Films with (110) faces that contain iron: selection by surface energy

Which of 11 films with (110) faces that contain iron has a surface energy of 1.63 J/m² within 0.03 J/m²? Candidates calculated in turn with PET-OMat-S using UPET 0.3.1.

From earlier calculations, mean nearest-neighbour distance is already available for each candidate:

\begin{tabular}{lrrr}
\hline
candidate & crystal structure & film & mean nearest-neighbour distance (Å) \\
\hline
AlFeCoNi(110) & P4mm & 4.1 Å & 2.39 \\
NbFeSb(110) & half-Heusler & 8.3 Å & 2.47 \\
Fe3NiB2(110) & Fmm2 & 3.6 Å & 1.97 \\
Fe2Ni3Ru(110) & P4/mmm & 7.1 Å & 2.46 \\
Al5Fe3(110) & P4/mmm & 4.1 Å & 2.50 \\
FeCo2Ge(110) & Heusler & 8.1 Å & 2.43 \\
VFeSb(110) & half-Heusler & 6.1 Å & 2.48 \\
Fe3Si(110) & Fm-3m & 3.9 Å & 2.39 \\
FeCoPt2(110) & Pmmm & 4.3 Å & 2.57 \\
MgFeCuMo(110) & P4mm & 7.5 Å & 2.54 \\
TiFe2Si(110) & Heusler & 9.9 Å & 2.43 \\
\hline
\end{tabular}

The choice of candidates relies on earlier results for films with (110) faces that contain iron, in which a larger mean nearest-neighbour distance has mostly come with a lower surface energy.

First candidate: TiFe2Si(110). Surface energy: 2.59 J/m². Above target, so larger mean nearest-neighbour distance next: FeCoPt2(110), mean nearest-neighbour distance 2.57 Å, gives 1.64 J/m². Accepted as the crystal looked for. Total: two runs.